The question is at which shear strain between [100] and [001] the band gap of BaSrZr2O6 (P4/mmm) comes to 3.057 eV, within 0.010 eV. It was answered by calculations with PBEsol using Quantum ESPRESSO. Results can be obtained at 0, +1.8, +3.6 and +5.4 %, and at no other settings.

Initially, a value of 3.224 eV was obtained at 0 %. Since the first run, at the outermost setting, gave too high a value, only one direction was left open. Accordingly, +3.6 % was examined next, and 3.064 eV was obtained. The target of 3.057 eV was thus met within the tolerance, and no further runs were made.